The task is to find, among 11 crystals that contain iron, a crystal whose longitudinal speed of sound is 5.045 km/s to within 0.100 km/s. Each candidate is calculated separately using UPET 0.3.1 with PET-OMat-S. For each candidate, the volume per atom from earlier calculations is listed below.

| candidate | structure | volume per atom (Å³) |
|---|---|---|
| K2LiFeH6 | P4/mmm | 11.926 |
| FeCo6Pt7 | C2/m | 13.545 |
| MnFe3Co2Ni2 | Fmmm | 11.630 |
| Ti2AlFeO6 | R-3 | 10.705 |
| FeNi4GeO8 | F-43m | 10.354 |
| TiFe3 | P4/mmm | 12.152 |
| FeCoPd2 | P2/m | 13.617 |
| Fe6CoPd | Amm2 | 12.252 |
| FeRuTe2Se2 | P2/m | 20.071 |
| FeRuBi2O6 | R3 | 13.235 |
| MnFeCoNi9 | P4mm | 11.044 |

Earlier results for crystals that contain iron indicate that the longitudinal speed of sound tends to be lower when the volume per atom is larger, so I chose candidates with this in mind. I started with TiFe3. Its longitudinal speed of sound comes out as 5.772 km/s. Since the result is too high, I moved to FeCoPd2, whose volume per atom is larger at 13.617 Å³. The result is 5.039 km/s. This is the crystal I was looking for, so the search ends after two runs.